This search looks for the biaxial strain in the plane normal to [001] that brings the volume per atom of AgInTe2 (chalcopyrite) to 33.30 Å³, to within 0.03 Å³, using PBEsol in the unnamed plane-wave code. Because runs can only be performed at 0, +0.75, +1.5, +2.25 and +3 %, the question comes down to choosing among these settings.

A first calculation at 0 % yields 33.01 Å³. So far the result is too low. Physics offers a guide here: stretching a crystal usually gives it more volume. Following that hint, the next run uses +0.75 % and yields 33.16 Å³. Fitting a straight line to the last two points puts the target near +1.45 %. At +1.5 %, the nearest setting available, the result is 33.29 Å³. With that, the target of 33.30 Å³ is met within the tolerance, and three runs turned out to be enough.

The following table brings all of the runs together, keeping the order in which they were done.

```
strain (%)  volume per atom (Å³)
0                          33.01
0.75                       33.16
1.5                        33.29
```